Among 10 crystals that contain selenium, a crystal with a band gap of 1.10 eV is sought, within a tolerance of 0.10 eV. Each candidate is calculated in turn, with HSE06 in VASP 6.6.1. The geometries were not relaxed in these calculations but taken from an earlier relaxation with r2SCAN. The mean atomic mass of each candidate, known beforehand, is given in the table below.

```
candidate,mean atomic mass (u)
MgZn2SeS2 (P3m1),49.7
La2HSeSF (P-6m2),68.1
GaInSe2 (I222),85.6
SnPb2Te2Se (Imm2),144.5
Cu3AgP4Se4 (Pm),61.5
Zr2Se3S (P2_1),75.2
Zn2BeSe2S (Imm2),55.0
PtSe2 (Pnnm),117.7
WSeO6 (P4mm),44.9
Mg2SeS (Ima2),39.9
```

Previous results for crystals that contain selenium point to an opposing tendency, namely that a higher mean atomic mass mostly accompanies a smaller band gap. This informs the choice.

For MgZn2SeS2, the first candidate, the calculation gave 2.85 eV.

As the value is too high, the search moved to a higher mean atomic mass, choosing GaInSe2 (85.6 u). The calculation gave 0.47 eV.

Drawing a straight line through the previous two results pointed to a mean atomic mass of about 76.1 u. Among those left, Zr2Se3S (75.2 u) was closest. Its result was 1.12 eV.

The result matches the target of 1.10 eV, so this is the crystal that was looked for. The search took three runs.